Selection of a crystal with a target density from crystals of space group P4/mmm

A density of 7.54 g/cm³, within 0.20 g/cm³, was sought among 11 crystals of space group P4/mmm by calculating one candidate at a time with PW91 in VASP.

The candidates are listed below together with their known mean atomic mass.

| candidate | mean atomic mass (u) |
|---|---|
| Cd2AsH | 75 |
| ScInN2 | 47 |
| GaInBi2 | 151 |
| NiCu2Hg | 97 |
| LiBi | 108 |
| BaHf2SnO6 | 71 |
| HfRuSe4 | 99 |
| GaInSb2 | 107 |
| GaInAs2 | 84 |
| Sr2TiNbS6 | 51 |
| GaInP2 | 62 |

In the search, use was made of the tendency, seen in earlier results for crystals of space group P4/mmm, of a higher mean atomic mass to go mostly with a higher density. A value of 8.89 g/cm³ was obtained for the first candidate, GaInBi2. As the value exceeded the target, LiBi, whose mean atomic mass is lower at 108 u, was calculated next and gave 7.41 g/cm³. This crystal is thus the one that was looked for, and no further candidates were calculated.